Pressure needed for a chosen band gap in AlBN2 (Pmm2)

The question is which pressure gives AlBN2 (Pmm2) a band gap of 2.506 eV, within 0.006 eV. It was answered by calculations with rev-vdW-DF2 in Quantum ESPRESSO 7.5. Calculations are available only at the following settings: 0, 1, 2 and 4 GPa.

Starting from 0 GPa, the first result is 2.396 eV. The first run sat at one end of the available settings and its value came out too low. That leaves only the settings on one side, so the next run uses 2 GPa, which gives 2.456 eV. A straight line through the last two runs reaches the target at about 3.7 GPa. The nearest available setting is 4 GPa, which gives 2.509 eV. The search is finished: the result lies within the tolerance, reached in three runs.